**Tuning the Fermi velocity of NiCu (R-3m) by biaxial strain in the (0001) plane**

At which biaxial strain in the (0001) plane does the Fermi velocity of NiCu (R-3m) come to 3.64 ×10⁵ m/s, within 0.02 ×10⁵ m/s? Calculations with PBEsol in GPAW 26.7.0 answer this. Runs are available only at the following settings: -3.6, -2.4, -1.2 and 0 %.

A first run at 0 % yields 3.52 ×10⁵ m/s. Since the first value, taken at one end of the available settings, was too low, the remaining candidates all lie on a single side. Next comes -1.2 %, and it gives 3.63 ×10⁵ m/s. This result is close enough to the target of 3.64 ×10⁵ m/s, and the search stops after two runs.